Among 8 crystals that contain aluminium, a mean nearest-neighbour distance of 2.528 Å (tolerance 0.020 Å) is sought. Each candidate is calculated in turn with PBEsol using Quantum ESPRESSO 7.5. Known values of mean atomic mass for the candidates:

| candidate | structure | mean atomic mass (u) |
|---|---|---|
| Al2In2SbAs3 | Pm | 79 |
| Al3GaAs3P | Pm | 51 |
| AlIn2BAs4 | P3m1 | 71 |
| ScAl2InSe6 | R3 | 69 |
| BaAl2Si2O8 | P-3 | 29 |
| Al4RhIr3 | Im-3m | 98 |
| Al2Mo4CO | P-3m1 | 58 |
| Al2GaSbN2 | Cm | 46 |

For crystals that contain aluminium, previous results link a higher mean atomic mass to a larger mean nearest-neighbour distance in most cases, which informs the next choice.

For BaAl2Si2O8, the first candidate, the mean nearest-neighbour distance comes out as 1.726 Å. The value is below the target, so Al2In2SbAs3 comes next. Its mean atomic mass, 79 u, is higher, and its result is 2.536 Å. The target value 2.528 Å is met by this crystal, and the search stops.